### Search over pressure for the target mean nearest-neighbour distance of KLaSn2O6 (P4/mmm)

Objective: find the pressure at which the mean nearest-neighbour distance of KLaSn2O6 (P4/mmm) reaches 2.1745 Å, within 0.0020 Å. Method: PBE calculations in VASP 6.6.1. The set of permitted settings is 0, 2.5, 5, 7.5 and 10 GPa. Runs outside this set are not possible.

At 0 GPa, the first result is 2.2110 Å.
Pressure usually brings the atoms closer together. With the value too high, this points to 5 GPa as the next setting. Result: 2.1865 Å.
Drawing a straight line through the last two points puts the target near 7.4 GPa. The run at 7.5 GPa, the closest available setting, gives 2.1757 Å.
This satisfies the tolerance, so no further runs are needed. Total: three runs.

For reference, the runs described above are tabulated here in chronological order.

| pressure (GPa) | mean nearest-neighbour distance (Å) |
|---|---|
| 0 | 2.2110 |
| 5 | 2.1865 |
| 7.5 | 2.1757 |